Which share of Ge replaced by Si gives Ge3Sn (P3m1) a mean nearest-neighbour distance of 2.5116 Å, within 0.0010 Å? Calculations with GFN1-xTB in tblite will tell us. Our options for the calculation are 0, 11.1, 55.6 and 100 %. Any answer has to be one of these.

Our first run is at 55.6 %, and it returns 2.4829 Å. Since the value is below the target and one run doesn't show the direction, we add a second run at 100 %, which gives 2.4422 Å. Drawing a straight line through these two points, the target falls at roughly 24 %. We go to 11.1 %, the closest setting we can use, and get 2.5110 Å. So we are within the tolerance of the target and can stop here.

Now lining up the runs in the order they were made gives the following table.

| share replaced (%) | mean nearest-neighbour distance (Å) |
|---|---|
| 55.6 | 2.4829 |
| 100 | 2.4422 |
| 11.1 | 2.5110 |